The question here concerns Co2PdRuSi8 (Pmmm): what pressure brings its lattice parameter c to 7.3600 Å, give or take 0.0100 Å? Calculations with r2SCAN, carried out in the unnamed plane-wave code, provide the answer. For this question we are restricted to runs at 0, 4, 8, 12 and 16 GPa.

A first calculation at 0 GPa returns 7.5098 Å.
The result up to this point is too high. It is known that pressure usually shortens the lattice parameters, so the setting has to be shifted accordingly, and with 8 GPa the calculation gives 7.4019 Å.
From the last two points, a straight line hits the target at about 11.1 GPa. Running at 12 GPa, as close as the settings allow, yields 7.3553 Å.
The run at 12 GPa gives 7.3553 Å, which meets the target of 7.3600 Å. In total, three runs were needed.